We look for the biaxial strain in the (001) plane that brings the volume per atom of HfTiW2Mo2 (Imm2) to 17.20 Å³, within 0.03 Å³, using PBEsol calculations in Quantum ESPRESSO 7.5. Each candidate setting must come from this list: -2, -1, 0, +1 and +2 %.

The first run, at -2 %, gives 16.87 Å³. So far the result is too low, and physics points the way: stretching a crystal usually gives it more volume. The search therefore tries 0 % and obtains 17.18 Å³. That is within the tolerance, so the search stops here.